### Search among crystals that contain nitrogen for a wanted volume per atom

The aim is to identify, among 9 crystals that contain nitrogen, one with a volume per atom of 12.45 Å³ (within 0.20 Å³), calculating candidates one after another with PET-MAD-S 1.6 in UPET. The mean atomic mass is already known for every candidate and is listed below.

```
candidate  structure  mean atomic mass (u)
Y2AlN3          Immm                  41.1
Hf2NbCN2        Imm2                  81.7
YSc2Ga2N5       R-3m                  38.8
ScIn3N4        P-43m                  55.7
ScAlN2          C2/m                  25.0
NbAl2WN4        P3m1                  48.3
SrSnN2        P4/nmm                  58.6
AlGaIn2N4         Pm                  47.8
Ge3N4           P31c                  39.1
```

For crystals that contain nitrogen, earlier results indicate that the volume per atom is mostly larger where the mean atomic mass is higher. This relation was used to choose candidates. The first candidate is AlGaIn2N4, with a calculated volume per atom of 13.15 Å³. As the value is above the target, Y2AlN3 is chosen next for its lower mean atomic mass of 41.1 u, and it gives 12.73 Å³. Joining the last two results by a straight line gives an estimated mean atomic mass of about 36.6 u, and YSc2Ga2N5, with 38.8 u, is the closest candidate left. Its result is 11.14 Å³. Since the value is below the target, the next choice is Ge3N4, whose mean atomic mass is higher at 39.1 u. The result is 12.36 Å³. Hence this crystal is the one being looked for, and no further candidates need to be examined.